Which of these 13 crystals of space group R-3c comes to a band gap of 0.59 eV, within 0.10 eV? Each is calculated in turn with PBEsol using VASP.

The candidates and their mean nearest-neighbour distances, as found in earlier calculations, are these:

| candidate | mean nearest-neighbour distance (Å) |
|---|---|
| LaCoO3 | 2.010 |
| SrTiO3 | 2.085 |
| YAlS3 | 2.433 |
| HgPbO3 | 2.187 |
| Gd2O3 | 2.264 |
| LaCrS3 | 2.448 |
| In2Se3 | 2.690 |
| Al2Se3 | 2.517 |
| FeF3 | 1.924 |
| AlBO3 | 1.492 |
| ZnCO3 | 1.456 |
| LuScO3 | 2.008 |
| Ga2Se3 | 2.526 |

For crystals of space group R-3c, previous calculations show a trend: as the mean nearest-neighbour distance rises, the band gap mostly falls. A larger mean nearest-neighbour distance therefore suggests a smaller band gap.

First comes Ga2Se3, whose band gap is 0.00 eV.

This is too low, so a crystal with a smaller mean nearest-neighbour distance is next: YAlS3, with 2.433 Å. It gives 1.33 eV.

Based on a straight line through the last two values, the target lies at a mean nearest-neighbour distance of approximately 2.485 Å. The closest candidate not yet calculated is Al2Se3, at 2.517 Å, and its result is 1.25 eV.

No crystal meeting the condition was found in three runs. Taken together with the guiding rule, the results narrow the wanted mean nearest-neighbour distance to the interval between 2.517 Å and 2.526 Å. The untried candidates all lie outside it, so the search ends. The closest value obtained was 0.00 eV, for Ga2Se3.